The task: among 9 crystals that contain lutetium, find one with a density of 5.495 g/cm³, within 0.100 g/cm³. Each candidate takes a PBE calculation in VASP, run one after another. The mean atomic mass of every candidate is already known:

| candidate | structure | mean atomic mass (u) |
|---|---|---|
| LaLuS3 | P2_1/m | 82 |
| La2LuYO6 | P2_1/c | 64 |
| CeLuSn6 | P4/mmm | 128 |
| La3LuO6 | Pm | 69 |
| LaLuMgO4 | I4mm | 57 |
| LuScO3 | I4/mcm | 54 |
| KLuZr2O6 | Pmm2 | 49 |
| LuY2ClO4 | P4/mmm | 57 |
| LuAg2RuO4 | C2/m | 69 |

We can use a trend from earlier results: in crystals that contain lutetium, a higher mean atomic mass usually comes with a higher density.

We start with LaLuMgO4. Its density comes out as 7.411 g/cm³.

This lies above the target. A crystal with a lower mean atomic mass comes next, namely KLuZr2O6 (49 u), and the result is 5.432 g/cm³.

That is close enough to the target of 5.495 g/cm³, so this crystal is the answer.